**The elastic constant C11 of crystals that contain germanium: selecting a candidate with a desired value**

Which of 13 crystals that contain germanium has an elastic constant C11 of 140.0 GPa, to within 9.0 GPa? To answer this, the elastic constant C11 is calculated with PET-OMAD-S in UPET for one candidate at a time.

Previous calculations supply the following values of the volume per atom for the candidates.

```
candidate       structure  volume per atom (Å³)
Ge3Pb                 R3m                  27.2
Ge2Sn2TeSe3        P4/mmm                  25.2
WGeO4               I-4m2                  13.8
SiGe             P6_3/mmc                  21.2
PdGe2            fluorite                  17.8
TiPtGe       half-Heusler                  17.3
GeSnPb2             P-4m2                  34.8
LiInGe       half-Heusler                  20.7
Ge3Te2S             P-3m1                  23.4
CaRh2Ge2           I4/mmm                  17.5
PdMoGe              P-62m                  14.8
MgCdGe       half-Heusler                  21.7
Pd4SiGe               P-6                  14.3
```

Earlier results for crystals that contain germanium show that those with a larger volume per atom mostly have a lower elastic constant C11, and this guides the choice of candidates. CaRh2Ge2 is calculated first and gives 177.0 GPa. The result lies above the target. A candidate with a larger volume per atom is therefore selected, namely SiGe, at 21.2 Å³, and its calculation yields 143.7 GPa. This crystal thus satisfies the criterion, and the search ends here.